The 9 crystals of space group C2/m are searched for a minimum direct gap of 0.93 eV, within 0.10 eV, by calculating one candidate at a time with LDA in VASP 6.6.1. Before these calculations, each structure was relaxed with r2SCAN.

The candidates, with their known mean atomic mass:

| candidate | mean atomic mass (u) |
|---|---|
| ScGaN2 | 35.67 |
| InCu7O4 | 51.97 |
| In2S3 | 65.16 |
| ZrSi3O8 | 25.29 |
| YNbO4 | 40.97 |
| Sr2Sb2S3O2 | 60.77 |
| ScAlN2 | 24.99 |
| ScInN2 | 46.95 |
| ZrO2 | 41.07 |

Among crystals of space group C2/m, those with a higher mean atomic mass have mostly had a smaller minimum direct gap in earlier results, and the choice of candidates follows this.

The first candidate is YNbO4, with a minimum direct gap of 3.84 eV.

This is too high, so a crystal with a higher mean atomic mass comes next: In2S3, with 65.16 u. It gives 0.25 eV.

A straight line through the last two results puts the target at a mean atomic mass of about 60.58 u. Of those left, Sr2Sb2S3O2 comes nearest (60.77 u) and gives 1.09 eV.

Mean atomic mass of the wanted crystal, as inferred from the results and the search rule: between 60.77 u and 65.16 u. No untried candidate lies in this range, so the search stops here. The closest value, 1.09 eV, belongs to Sr2Sb2S3O2.